### Share of Ga replaced by Al required for a target lattice parameter a in LiGaO2 (Pna2_1)

At which share of Ga replaced by Al does the lattice parameter a of LiGaO2 (Pna2_1) come to 5.427 Å, within 0.008 Å? Calculations with SevenNet-l3i5 in SevenNet answer this. The available settings are limited to 0, 25, 50, 75 and 100 %, and no runs are possible between or beyond them.

At 50 %, the first calculation gives 5.390 Å. This is too low, and one run alone does not show which way to go, so a second run is made at 0 %. It gives 5.471 Å.

Drawing a straight line through the last two results gives about 27 % for the target. The closest setting that can be run is 25 %. It gives 5.430 Å. With this result inside the tolerance, the search for 5.427 Å is complete after three runs.